An elastic constant C33 of 73.8 GPa, within 1.0 GPa, is the target for a search among 8 crystals of space group I-42d that contain arsenic. Each candidate is calculated in turn with SevenNet-0 in SevenNet. The table below lists the mean nearest-neighbour distance of each candidate, taken from earlier calculations.

| candidate | mean nearest-neighbour distance (Å) |
|---|---|
| CdSiAs2 | 2.4733 |
| MgGeAs2 | 2.5139 |
| GaBAs2 | 2.2049 |
| MgSiAs2 | 2.4490 |
| GaAlAs2 | 2.4810 |
| CdGeAs2 | 2.5361 |
| ZnGeAs2 | 2.4811 |
| GaInAs2 | 2.5476 |

A trend is known from earlier results for crystals of space group I-42d that contain arsenic: a larger mean nearest-neighbour distance mostly goes with a lower elastic constant C33. It is applied here to guide the choice.

The elastic constant C33 of MgGeAs2, taken first, comes out as 56.8 GPa.

With the result too low, MgSiAs2 is calculated next, as its mean nearest-neighbour distance of 2.4490 Å is smaller. The value obtained is 73.7 GPa.

This result is close enough to 73.8 GPa, and the crystal is taken as the one sought. In total, two runs were made.